Target: a density of states near the Fermi level of 0.572 states/eV per atom for HfRh3Ir3As4 (Amm2), within 0.006 states/eV per atom. Variable: share of Rh replaced by Co. Method: WC in GPAW. The calculations use structures relaxed earlier with PBE. The available settings are limited to 0, 33.3, 66.7 and 100 %.

The first run, at 100 %, gives 0.632 states/eV per atom. Run one sat at the edge of the available settings and came out too high. With one side left to search, 33.3 % is next. Result: 0.569 states/eV per atom. The run at 33.3 % meets the target of 0.572 states/eV per atom with 0.569 states/eV per atom, after two runs.